At which shear strain between [1-100] and [0001] does the minimum optical phonon frequency of GaN (wurtzite) come to 143.8 cm⁻¹, within 0.4 cm⁻¹? I answered this with PET-OMat-S calculations in UPET 0.3.1. The available settings are 0, +1.5, +3 and +4.5 %. No runs are possible between or beyond these values.

My first run was at +4.5 %. It gave 137.9 cm⁻¹.

My first run used a setting at one end of the available range, and its value was already too low. That left only the settings on one side, so I ran +1.5 % next, which gave 143.9 cm⁻¹.

Since this lies within the tolerance, no further runs were needed. The search took two runs in total.